ZnO (wurtzite): the share of Zn replaced by Cd required for a given lattice parameter a

The share of Zn replaced by Cd at which the lattice parameter a of ZnO (wurtzite) reaches 3.6047 Å, within 0.0100 Å, was determined by calculations with SevenNet-0+D3(BJ) in SevenNet. Runs can only be carried out at the following settings: 0, 33.3, 66.7, 83.3 and 100 %.

A value of 3.5734 Å was obtained from the first run, at 83.3 %. Too low a value was obtained, and one run does not show which way to go. A second run at 100 % gave 3.6389 Å. Neither 83.3 % nor 100 % gives a result within the tolerance, although the target of 3.6047 Å lies between their results and no available setting lies between them. The closest value, 3.5734 Å, was obtained with 83.3 %. The target would be reached at about 91 % on a straight line between the two.